# Searching among crystals of space group P4mm that contain selenium for a given formation energy

We look for a formation energy of -0.892 eV/atom, within 0.040 eV/atom, among 12 crystals of space group P4mm that contain selenium. The candidates are calculated one after the other with PET-OMat-S, run in UPET 0.3.1.

Earlier calculations give the mean nearest-neighbour distance of each candidate. The table below lists these values.

| candidate | mean nearest-neighbour distance (Å) |
|---|---|
| SrHfSb2Se2 | 2.894 |
| Cu3TeSe | 2.513 |
| Zn3Pb3Se4S2 | 2.552 |
| NaLiAg2Se2 | 2.802 |
| NaLiCu2Se2 | 2.636 |
| Hg3Pb3Se4S2 | 2.823 |
| Rb2Li2SeS | 2.869 |
| Ba2Sr2TeSe3 | 3.227 |
| ZrHfAs3Se | 2.797 |
| Cu3Se2 | 2.454 |
| Cd3Pb3Se4S2 | 2.806 |
| Mg3Pb3Se4S2 | 2.729 |

For crystals of space group P4mm that contain selenium, earlier results suggest a pattern. Where the mean nearest-neighbour distance is larger, the formation energy is mostly lower. We let this guide the search. We begin with Cu3TeSe. Its formation energy comes out as -0.089 eV/atom. That is too high, so next we pick a crystal with a larger mean nearest-neighbour distance: Hg3Pb3Se4S2, at 2.823 Å. It gives -0.256 eV/atom. We are above the target, so the next crystal should have a larger mean nearest-neighbour distance. Ba2Sr2TeSe3 fits, with 3.227 Å, and gives -1.939 eV/atom. Following the straight line through the last two results leads to a mean nearest-neighbour distance near 2.976 Å. The best match left is SrHfSb2Se2, at 2.894 Å. Its value is -0.916 eV/atom. The result lies within the tolerance, so we have found the crystal we wanted after four runs.